We run VASP with revPBE+D3(BJ) at several values of the biaxial strain in the (0001) plane until the minimum direct gap of GaIn3Se2S2 (P3m1) lies within 0.03 eV of 0.45 eV. The crystal structures stem from an earlier relaxation with PBE+D3(BJ). Runs are possible only at -1.5, 0, +1.5 and +3 %, and the search therefore stays within this set.

We start at 0 % and obtain 0.63 eV.

We are above the target and do not yet know the direction, so we probe +1.5 %. The result is 0.43 eV.

This is close enough to the target of 0.45 eV, and the protocol ends after two runs.

We interpolate between the runs and find 0.45 eV at about +1.35 %.